Let us find the biaxial strain in the (10-10) plane at which SrHfCu10 (P6/mmm) reaches a volume per atom of 15.05 Å³, to within 0.02 Å³. We try settings one at a time, calculating each with SevenNet at the SevenNet-l3i5 level. The available settings are limited to -1.5, -0.75, 0, +0.75 and +1.5 %.

At 0 %, the first calculation gives 14.83 Å³. With the result too low, we use a piece of physics: stretching a crystal usually gives it more volume. That puts the next setting at +0.75 %, and the calculation gives 14.93 Å³. Drawing a straight line through the last two points, we expect the target near +1.65 %. We run the closest setting, +1.5 %, and get 15.04 Å³. We are within the tolerance now, and the search stops.

The table below lists every run described above, in the order in which it was made.

| strain (%) | volume per atom (Å³) |
|---|---|
| 0 | 14.83 |
| 0.75 | 14.93 |
| 1.5 | 15.04 |